Adjusting the biaxial strain in the (0001) plane to set the volume per atom of ZnBeTeSe (P3m1)

This section describes a search: at which biaxial strain in the (0001) plane does the volume per atom of ZnBeTeSe (P3m1) come to 23.169 Å³, within 0.060 Å³? The calculations were done with PET-MAD-S 1.6, using UPET 0.3.1. We can run the calculation at -1.5, -0.75, 0, +0.75 and +1.5 %, and at no other setting.

The search begins at 0 %, with a result of 22.724 Å³.

The result so far is too low, and stretching a crystal usually gives it more volume. On that basis the search continues with +1.5 %, which returns 23.285 Å³.

The runs at 0 % and +1.5 % fall on either side of the target. We therefore run at +0.75 %, between them, and get 23.005 Å³.

Between the neighbouring settings +0.75 % and +1.5 % the result crosses the target of 23.169 Å³, but neither run is within the tolerance. We therefore report the closer one, +1.5 %, with 23.285 Å³. A straight line through the two results suggests the target lies at about +1.19 %.